### Determining the share of Pd replaced by Ni that yields a target density in Pd4Pt2Si3 (Amm2)

For Pd4Pt2Si3 (Amm2), the share of Pd replaced by Ni is to be found at which the density equals 11.1 g/cm³ within 0.1 g/cm³. To this end, a series of calculations is performed in VASP with PBE. Runs were possible at 0, 25, 50, 75 and 100 % only, and the discussion below is confined to these settings.

At 100 %, the initial calculation yields a value of 10.2 g/cm³. With the initial run placed at the end of the range and its result lying below the target, every remaining candidate setting lies on a single side. Of these, 50 % is taken next, and it gives 10.8 g/cm³. From the last two runs, a linear estimate gives about 25 %. Of the available settings, 25 % lies closest, and it yields 11.1 g/cm³. This lies within the tolerance, and the search therefore ends after three runs.

For reference, the following table lists every run in the sequence in which it was performed.

| share replaced (%) | density (g/cm³) |
|---|---|
| 100 | 10.2 |
| 50 | 10.8 |
| 25 | 11.1 |